This entry documents a search for the share of Ga replaced by In at which AlGa4AsP4 (Cm) attains a maximum zone-centre vibration frequency of 424 cm⁻¹ (tolerance 1 cm⁻¹), using PET-OMat-S+D3(BJ) in UPET 0.3.1. The search is restricted to the computed settings, namely 0, 25, 50, 75 and 100 %.

Starting at 25 %, the value obtained is 438 cm⁻¹. The value is too high, and a single point does not indicate the direction of change. A second run at 50 % gives 432 cm⁻¹. A straight line through the last two runs reaches the target at about 83 %. The nearest available setting is 75 %, which gives 423 cm⁻¹. With this result the target of 424 cm⁻¹ is met within the tolerance, and the search ends.